Target mean nearest-neighbour distance for TaW2 (CdI2 type) through adjustment of the thickness of a film with (10-10) faces

The question here is at which thickness of a film with (10-10) faces the mean nearest-neighbour distance of TaW2 (CdI2 type) reaches 2.6781 Å, within 0.0090 Å. We answer it with PET-MAD-S 1.6 calculations in UPET 0.3.1. The choice is limited to 3.9, 7.9, 11.8 and 15.8 Å. Runs at other settings are not possible.

The search begins at 3.9 Å, with a result of 2.4881 Å. Since the first run, at the very edge of the range, fell short of the target, the search could only move one way. The run at 7.9 Å followed and returned 2.5959 Å. We moved in the right direction, but not far enough. The next run is at 15.8 Å, further on, and gives 2.6752 Å. With 2.6752 Å at 15.8 Å, the target is met after three runs.